The task: find the strain along [0001] under uniaxial stress at which Zr2HfTi2N5 (R-3m) has a density of 8.202 g/cm³, give or take 0.006 g/cm³. Calculations with PET-OMAD-S, run in UPET, will answer it. Before you choose, check which settings are available. The calculations exist only for -2, -1, 0, +1 and +2 %.

As a first run, we take 0 %. This gives 8.163 g/cm³. So far the value is too low. Since stretching a crystal usually lowers its density, the next setting should lie on the side this points to, so we try -1 %. It gives 8.190 g/cm³. The last step went the right way but not far enough, so we go further, to -2 %. This gives 8.218 g/cm³. No setting gives a result within the tolerance. The two neighbours -2 % and -1 % have results on either side of the target of 8.202 g/cm³, and -1 % is the closer of them with 8.190 g/cm³. A straight line between the two results would meet the target at about -1.4 %.